Among 11 crystals that contain scandium, we search for one whose maximum zone-centre phonon frequency without LO shift equals 768 cm⁻¹ to within 7 cm⁻¹. Each candidate is calculated in turn with SevenNet-l3i5+D3(BJ) in SevenNet. For each candidate, the table below lists the volume per atom obtained in earlier calculations.

<table>
<tr><th>candidate</th><th>structure</th><th>volume per atom (Å³)</th></tr>
<tr><td>LaScAl2O6</td><td>R32</td><td>10.266</td></tr>
<tr><td>ScAlCu2O4</td><td>P-3m1</td><td>11.318</td></tr>
<tr><td>Sc2AlGaS6</td><td>Cm</td><td>19.754</td></tr>
<tr><td>LuYSc2O6</td><td>R32</td><td>12.371</td></tr>
<tr><td>ScAuO2</td><td>R-3m</td><td>13.895</td></tr>
<tr><td>Sc2ZrPbO6</td><td>R32</td><td>12.774</td></tr>
<tr><td>ScGaIn2O6</td><td>R3</td><td>11.891</td></tr>
<tr><td>ScInO3</td><td>Cm</td><td>12.796</td></tr>
<tr><td>ScTaPb2O6</td><td>Amm2</td><td>13.851</td></tr>
<tr><td>Sc2AlInO6</td><td>P-6m2</td><td>11.809</td></tr>
<tr><td>Sc4InN5</td><td>I4/mmm</td><td>11.550</td></tr>
</table>

Earlier results for crystals that contain scandium show that those with a larger volume per atom mostly have a lower maximum zone-centre phonon frequency without LO shift. This trend guides the choice among the candidates.

1. The first candidate is Sc2AlGaS6, and its maximum zone-centre phonon frequency without LO shift comes out as 405 cm⁻¹.
2. Being below the target, this result leads us to ScAlCu2O4, which has a smaller volume per atom of 11.318 Å³. The calculation returns 769 cm⁻¹.

This crystal is therefore the one being looked for, and the search stops.